Using PBEsol+U in Quantum ESPRESSO, the band gap of 8 crystals of two elements is calculated one at a time until one comes to 1.4 eV, within 0.1 eV. The crystal structures were relaxed beforehand with a different method, PBEsol. For every candidate the mean atomic mass is already available, as shown in the following table.

| candidate | mean atomic mass (u) |
|---|---|
| ZnS (wurtzite) | 48.7 |
| TiO2 (Fd-3m) | 26.6 |
| ZnS (R3m) | 48.7 |
| TiO2 (rutile) | 26.6 |
| TiO2 (P6_222) | 26.6 |
| TiO2 (P3_221) | 26.6 |
| ZnTe (zinc blende) | 96.5 |
| ZnO (wurtzite) | 40.7 |

What helps here is that, for crystals of two elements, earlier results show a higher mean atomic mass mostly going with a smaller band gap. I picked candidates on that basis. First came ZnS (R3m). Its band gap came out at 2.2 eV. The result lies above the target. The next candidate was ZnTe, with a higher mean atomic mass of 96.5 u, and it gave 1.4 eV. That matches the target of 1.4 eV within the tolerance, so this is the crystal I was looking for. It took two runs to find it.